Calculations with r2SCAN+rVV10 in VASP are used to find the biaxial strain in the (100) plane at which the density of TlMo2BiO6 (Pmm2) matches 9.09 g/cm³, with a tolerance of 0.03 g/cm³. Runs were possible at -3, -1.5, 0, +1.5 and +3 % only, and the discussion below is confined to these settings.

A first run is made at +1.5 %, yielding 8.78 g/cm³. At 0 %, the calculation gives 8.93 g/cm³. This setting was selected because the preceding value was too low and because stretching a crystal usually lowers its density. From the last two runs, a linear estimate gives about -1.6 %. Of the available settings, -1.5 % lies closest, and it yields 9.09 g/cm³. This is sufficiently close to the target value of 9.09 g/cm³, and the search ends here.